The search covers 14 crystals that contain boron, looking for a bulk modulus of 56 GPa within 8 GPa, and each candidate is calculated individually with PET-OMAD-S in UPET. The table below lists the formation energy for each candidate, taken from earlier calculations.

```
candidate   structure  formation energy (eV/atom)
LiBS2           I-42d                     -0.8493
RbBC7            Amm2                     -0.0991
Lu2ZrB6          R-3m                     -0.7768
GaB2SbAs2        P3m1                      0.1526
Al3BP4          P-43m                     -0.3865
ScB2C2         P4/mbm                     -0.4151
Ga4BAs5           R3m                     -0.1340
MgHf2B6          R-3m                     -0.7280
TaNb2B6          R-3m                     -0.7674
Al6GaBN8        P-42m                     -1.2526
Al3BAs2P2        P3m1                     -0.2732
ScTaB4           Pmmm                     -0.9208
ScB3N4          P-43m                     -0.7903
In3BSb2As2       Amm2                      0.1441
```

Earlier results for crystals that contain boron show that those with a higher formation energy mostly have a lower bulk modulus, which helps guide the choice of the next candidate.

First up is MgHf2B6, with a result of 206 GPa. The result is too high, so a crystal whose formation energy is higher comes next. That is In3BSb2As2 (0.1441 eV/atom), which gives 54 GPa. This crystal fits the requirement, so no further candidates need to be checked.